Choice of share of O replaced by Cl for a target distance to the site's neighbours of CaMo2PbO8 (I-4)

The distance to the site's neighbours of CaMo2PbO8 (I-4) should reach 2.408 Å, within 0.007 Å. The share of O replaced by Cl needed for this is found by r2SCAN calculations in the unnamed plane-wave code. Calculations are available only at 0, 3.12, 6.25 and 12.5 %.

A first run at 3.12 % gives 2.389 Å. Too low, and the direction is not yet known. A probe at 6.25 % gives 2.407 Å. This is within tolerance of the target, 2.408 Å, and the search ends after two runs.